At what share of In replaced by Al does the shear modulus of InP (zinc blende) reach 35.45 GPa, within 0.70 GPa? Calculations with PBEsol in VASP answer this. No setting other than 0, 25, 50, 75 and 100 % is open for a run.

At 75 %, the first result is 41.52 GPa. Too high. A single run cannot show the direction, so 50 % is tried next. It gives 38.17 GPa. By a straight line through the last two results, the target lies at about 30 %. 25 % is the nearest setting that can be used. It gives 35.13 GPa. This lies close enough to the target of 35.45 GPa. The search stops after three runs.

The table below lists every run in chronological order.

| share replaced (%) | shear modulus (GPa) |
|---|---|
| 75 | 41.52 |
| 50 | 38.17 |
| 25 | 35.13 |